Our question is this: which biaxial strain in the (11-20) plane brings the volume per atom of SiGe6Sn5 (P3m1) to 27.195 Å³, to within 0.030 Å³? To find out, we run calculations with SevenNet-0+D3(BJ) in SevenNet. We can only run the calculations at the following settings: -3, -2, -1 and 0 %. Values in between are not available.

The calculation at -3 % comes first and gives 26.799 Å³.

Our result is too low, so we need to move the setting. We know that stretching a crystal usually gives it more volume. That points us to -1 %, which gives 27.190 Å³. This result is within the tolerance, and we are done after two runs.